### Adjusting the shear strain between [1-100] and [0001] to reach a set mean nearest-neighbour distance in LaZn2 (P6/mmm)

At which shear strain between [1-100] and [0001] does the mean nearest-neighbour distance of LaZn2 (P6/mmm) come to 2.8292 Å, within 0.0006 Å? This was determined from PBEsol calculations performed in GPAW. Runs are available at 0, +0.75, +1.5 and +2.25 % and at no other settings.

At 0 %, the initial run gave a value of 2.8333 Å. An extreme setting was used for the first run, and its value exceeded the target. The remaining candidates therefore all lay to one side of it. Moving to +1.5 % gave 2.8256 Å.

The last two results, joined by a straight line, point to about +0.80 %. A calculation at the nearest available setting, +0.75 %, gave 2.8295 Å. With this value inside the tolerance, the search was concluded.

For reference, the runs described above are summarised below in chronological order.

| strain (%) | mean nearest-neighbour distance (Å) |
|---|---|
| 0 | 2.8333 |
| 1.5 | 2.8256 |
| 0.75 | 2.8295 |